### Thickness of a film with (110) faces required for a target ionisation energy in GaP (zinc blende)

Calculations with HSE06@PBE in GPAW were used to find the thickness of a film with (110) faces at which the ionisation energy of GaP (zinc blende) came to 5.750 eV, to within 0.010 eV. Before these calculations, all structures had been relaxed with PBEsol. Runs were available for 3.8, 5.8, 7.7 and 9.6 Å, and only for these.

At 5.8 Å, the starting point, the result was 5.810 eV.

A second run was made at 9.6 Å, because the value was too high and one run did not show the direction. This run gave 5.754 eV. With this the target of 5.750 eV was met within the tolerance, and the search stopped.